**Finding the share of Cu replaced by Zn that gives SrCu5 (P6/mmm) a chosen formation energy**

At which share of Cu replaced by Zn does the formation energy of SrCu5 (P6/mmm) reach −0.1358 eV/atom, within 0.0080 eV/atom? Calculations with PBEsol in the unnamed plane-wave code answer this. The choice is limited to 0, 40, 60, 80 and 100 %, since runs are possible only there.

A first run at 0 % yields −0.0423 eV/atom. At the first setting, which lies at one end of those available, the value is too high. It follows that the next candidate is 60 %. This run gives −0.1645 eV/atom. By a straight line through the last two points the target lies at about 46 %. The run at 40 %, nearest to it, gives −0.1303 eV/atom. That is close enough to −0.1358 eV/atom. The search needed three runs in all.